For HfTi5N6 (C2/m), the strain along [100] under uniaxial stress is sought at which the transverse strain comes to -0.179 %, within 0.040 %. Each run is a calculation with PBEsol in VASP 6.6.1. The set of settings at which calculations were possible is limited to -1.6, -0.8, +0.8 and +1.6 %.

Calculated at +1.6 %, the value is -0.366 %. The search has so far produced a value that is too low. As a crystal that is stretched in one direction usually shrinks across it, the next run is made at -0.8 %, which returns 0.193 %. The last two results, joined by a straight line, indicate a setting of about +0.80 %. The next run uses the closest available value, +0.8 %, and gives -0.180 %. Since this agrees with the target of -0.179 % to within the tolerance, the search concludes after three runs.